This search varies the biaxial strain in the (0001) plane for ZrHf2TiSe8 (P-3m1) until its density comes within 0.02 g/cm³ of 6.32 g/cm³. Each run uses rev-vdW-DF2 in Quantum ESPRESSO. Runs are possible only at -2.4, -1.2, 0, +1.2 and +2.4 %.

A run at 0 % opens the search with 6.45 g/cm³. With the value too high, the search turns to +2.4 %, because stretching a crystal usually lowers its density. The run gives 6.22 g/cm³. A linear estimate places the target at about +1.4 %. Since +1.2 % is the nearest available setting, the next run uses it and gives 6.33 g/cm³. This meets the target of 6.32 g/cm³ within the tolerance, and the search stops.

The following table gives every run, in the order it was made.

```
strain (%)  density (g/cm³)
0                      6.45
2.4                    6.22
1.2                    6.33
```